The task is to find the pressure that gives Cs2AgBiIBr5 (I4mm) a density of 5.7 g/cm³ within 0.1 g/cm³. Each run is a PBEsol calculation in Quantum ESPRESSO. Calculations can only be done at 0, 2, 4 and 6 GPa.

The first run is at 0 GPa and gives 5.1 g/cm³. So far the value is too low. The next setting follows from the fact that pressure raises the density, which points to 2 GPa. Its result is 5.4 g/cm³. Drawing a straight line through the last two results gives roughly 4.0 GPa. The next run is at 4 GPa, the nearest available setting, and gives 5.7 g/cm³. At 4 GPa the result is 5.7 g/cm³, so the target is met after three runs.